# Share of Ta replaced by Nb as a means to set the lattice parameter c of TaNO (C2/m)

PBEsol calculations with VASP locate the share of Ta replaced by Nb giving TaNO (C2/m) a lattice parameter c of 6.702 Å (tolerance 0.001 Å). The accessible settings are restricted to 0, 25, 75 and 100 %.

The first run, at 0 %, gives 6.698 Å.

An end setting was tried first, and its result fell below the target. Settings on one side are left, so 25 % is run next, yielding 6.702 Å. After two runs, the result at 25 %, 6.702 Å, matches the target.